The question addressed is at which biaxial strain in the (0001) plane the volume per atom of NaInO2 (R-3m) reaches 12.57 Å³, within 0.03 Å³. This is answered by AM05 calculations in VASP. The runs are limited to 0, +1.2, +2.4 and +3.6 %, and no other settings can be calculated.

A first run was made at +3.6 %, giving 13.21 Å³. It is known that stretching a crystal usually gives it more volume. As the current value is too high, +1.2 % is chosen for the next run, and a value of 12.78 Å³ is obtained. The linear estimate based on the last two runs is about 0.0 %. Since 0 % is the nearest available setting, it was chosen, giving 12.57 Å³. This agrees with the target of 12.57 Å³ within the tolerance. The search is therefore completed, after three runs.